To find the strain along [1-100] under uniaxial stress that brings the transverse strain of FeSe (NiAs type) to 0.46 %, within a tolerance of 0.05 %, a sequence of PBEsol calculations was run with VASP. Only the settings -1.5, -0.75, +0.75 and +1.5 % are accessible to the calculations, which restricts the comparison to these points.

Starting at +1.5 %, one obtains -0.48 %.
The result so far was too low, and since a crystal that is stretched in one direction usually shrinks across it, the next run used +0.75 %, which gave -0.25 %.
Linear estimation from the two most recent results places the target near -1.57 %. The closest setting on offer is -1.5 %, where the result is 0.49 %.
This value is within the tolerance of the target, so no further runs were needed, and the search was complete after three runs.